# Which pressure gives TiAl3 (I4/mmm) the lattice parameter a I wanted

I wanted to find the pressure at which TiAl3 (I4/mmm) has a lattice parameter a of 3.7382 Å, give or take 0.0030 Å, and used LDA in GPAW to get there. Keep in mind that I can only compute at 0, 1.5, 3, 4.5 and 6 GPa.

First I tried 1.5 GPa. That gives 3.7687 Å. At this point the value is too high. Since pressure usually shortens the lattice parameters, I moved to 3 GPa, which gave 3.7542 Å. A straight line through the last two runs reaches the target at about 4.7 GPa. The nearest setting I can use is 4.5 GPa, which gives 3.7403 Å. Since this is within the tolerance, I ended the search here.